### Searching crystals that contain germanium for a target elastic constant C12

The task is to find, among 14 crystals that contain germanium, a crystal with an elastic constant C12 of 52.3 GPa, within 0.8 GPa. Each candidate is calculated in turn with Tersoff in LAMMPS. For each candidate, the volume per atom is known from earlier calculations and appears below.

```
candidate           volume per atom (Å³)
SiGe9 (I-4m2)                     22.346
Si7Ge5 (P3m1)                     21.065
SiGe (P-6m2)                      21.280
Si9Ge (I-4)                       20.274
SiGe (zinc blende)                21.273
Si13Ge (R3m)                      20.206
Si9Ge5 (R3m)                      20.908
Si11Ge3 (R3m)                     20.556
SiGe (P6_3mc)                     21.270
Si3Ge7 (R3m)                      21.805
Si9Ge (R3m)                       20.275
SiGe9 (R3m)                       22.347
Si5Ge9 (R3m)                      21.651
Si7Ge3 (R3m)                      20.769
```

We let earlier results for crystals that contain germanium guide the choice. In those, the ones with a larger volume per atom mostly have a lower elastic constant C12.

The search begins with Si5Ge9, which gives 45.7 GPa. We need to go up, so we try a smaller volume per atom: SiGe (P6_3mc) at 21.270 Å³, which gives 53.8 GPa. The last two results, joined by a straight line, call for a volume per atom of about 21.341 Å³. We take SiGe (P-6m2), the nearest remaining match at 21.280 Å³, and get 53.5 GPa. After three runs, the search ends without a match. Judging by the results so far and the rule that guided the search, the crystal we want should have a volume per atom between 21.280 Å³ and 21.651 Å³, but none of the untried candidates falls in that range. The closest result came from SiGe (P-6m2), at 53.5 GPa.